The aim is to determine the biaxial strain in the (001) plane at which the volume per atom of Cu (fcc) reaches 11.34 Å³ to within 0.01 Å³. The question is addressed through calculations with PBEsol in the unnamed code. Runs were possible at 0, +0.75, +1.5 and +2.25 % only, and the discussion below is confined to these settings.

Beginning at 0 %, the first run returns 11.31 Å³. At +1.5 %, the calculation gives 11.38 Å³. This setting was selected because the preceding value was too low and because stretching a crystal usually gives it more volume. A straight line through the last two results reaches the target at about +0.64 %. The nearest available setting is +0.75 %, which gives 11.34 Å³. As this value is within the tolerance of the target, the search is concluded, having required three runs in total.

In summary, the complete sequence of runs is set out in the following table.

| strain (%) | volume per atom (Å³) |
|---|---|
| 0 | 11.31 |
| 1.5 | 11.38 |
| 0.75 | 11.34 |